Selection of a crystal from crystals that contain boron by its mean nearest-neighbour distance

The aim is to find which of 9 crystals that contain boron has a mean nearest-neighbour distance of 2.04 Å within 0.02 Å. Calculations with PBEsol in the unnamed code treat the candidates one after the other.

The table below lists the mean atomic mass, which we know in advance for all candidates.

```
candidate	mean atomic mass (u)
Sr3BPO3 (P6_3/mmc)	44.08
Ga4B3Sb7 (R3m)	83.12
GdB3C3 (R3m)	32.24
B3AsPN (P3m1)	25.39
ScBP2 (P-3m1)	29.43
Al2InB2N5 (R3m)	26.04
SrPt6B2 (P6/mmm)	142.19
InBO3 (R-3c)	34.73
WMoB8 (Pmmn)	36.63
```

For crystals that contain boron, a higher mean atomic mass mostly goes with a larger mean nearest-neighbour distance in earlier results. We use this trend to choose the next candidate.

1. We start with GdB3C3 and obtain a mean nearest-neighbour distance of 1.66 Å.
2. This is too low, so we turn to a crystal with a higher mean atomic mass: Ga4B3Sb7, with a mean atomic mass of 83.12 u, gives 2.42 Å.
3. From a straight line through the two most recent results, the target corresponds to a mean atomic mass of about 57.68 u. The closest remaining crystal is Sr3BPO3 (44.08 u), with a result of 2.04 Å.

This makes it the crystal sought, and the search stops here.